Screening crystals of space group Pmm2 for a given band gap

One candidate at a time, LDA calculations in VASP give the band gap of 8 crystals of space group Pmm2, until one reaches 1.579 eV within 0.090 eV. Each crystal structure had been relaxed with PBEsol beforehand.

Below, the mean atomic mass is listed for each candidate. These values are already known.

| candidate | mean atomic mass (u) |
|---|---|
| Ca2NbBiO6 | 48 |
| GaIn3Sb3N | 99 |
| Ni2PtSi2Ge | 74 |
| CoNi6Pt | 76 |
| Mg2ZrSiO6 | 26 |
| Ni3Ag3Sn2 | 92 |
| HfTiPb2O6 | 74 |
| ZrSiGe2O6 | 36 |

The choice of candidate follows a pattern seen earlier for crystals of space group Pmm2. Where the mean atomic mass is higher, the band gap is mostly smaller.

For CoNi6Pt, calculated first, the result is 0.000 eV.

This is too low, so a crystal with a lower mean atomic mass is next: ZrSiGe2O6, with 36 u. It gives 1.632 eV.

This crystal is therefore the one sought, and the search ends after two runs.